**Target minimum direct gap among crystals of space group Fm-3m**

Search over 10 crystals of space group Fm-3m for a minimum direct gap of 3.947 eV within 0.200 eV. Method: HSE06 in VASP 6.6.1, one candidate per run. Before these calculations, the structures were relaxed using r2SCAN.

The table gives the known mean atomic mass for every candidate.

| candidate | mean atomic mass (u) |
|---|---|
| Rb2SnF6 | 44.85 |
| Sr2NbInO6 | 47.90 |
| Na3GaF6 | 25.27 |
| TiSnCl6 | 47.41 |
| Sr2HfGeO6 | 52.24 |
| Cs2PtBr6 | 104.48 |
| Na3InF6 | 29.78 |
| Cs3InBr6 | 99.30 |
| Na3TlF6 | 38.73 |
| Ba2LaTaO6 | 69.05 |

In earlier results for crystals of space group Fm-3m, mean atomic masses and minimum direct gaps mostly move in opposite directions, a higher mean atomic mass going with a smaller minimum direct gap. This guides the choice. First: Na3TlF6, giving 5.410 eV. Too high, hence Ba2LaTaO6, with mean atomic mass 69.05 u, which is higher. It gives 4.960 eV. To come down, the search turns to a higher mean atomic mass: Cs3InBr6 (mean atomic mass 99.30 u) yields 4.040 eV. This is the crystal sought. The search took three runs.